Goal: a band gap of 1.642 eV for SnO2 (Fd-3m), within 0.009 eV, set by thickness of a film with (001) faces. All runs are r2SCAN calculations in VASP. Permitted settings for the runs are 4.5, 6.7, 9 and 11.2 Å. Intermediate values are not available.

At 4.5 Å, the result is 1.767 eV.

The first run already used a setting at the end of the range, and its value came out too high. That leaves only the settings on one side of it, so the next run uses 6.7 Å. It gives 1.638 eV.

This is close enough to 1.642 eV. The search is complete.